Choice of the biaxial strain in the (110) plane for a prescribed Fermi velocity of NaInO (P4/mmm)

Objective: the biaxial strain in the (110) plane at which NaInO (P4/mmm) has a Fermi velocity of 5.31 ×10⁵ m/s, to within 0.01 ×10⁵ m/s. Method: WC as implemented in FLEUR MaX-R8.1. Crystal structures were relaxed beforehand with PBEsol. Calculations are available only at the following settings: 0, +0.75, +1.5 and +2.25 %.

An initial run at +0.75 % gives 5.45 ×10⁵ m/s. This is above the target. A second run at +1.5 % establishes the direction and gives 5.40 ×10⁵ m/s. Taking the last two results as linear gives about +2.85 % for the target. The nearest available setting is +2.25 %, with 5.32 ×10⁵ m/s. This meets the target of 5.31 ×10⁵ m/s within tolerance, and the search stops.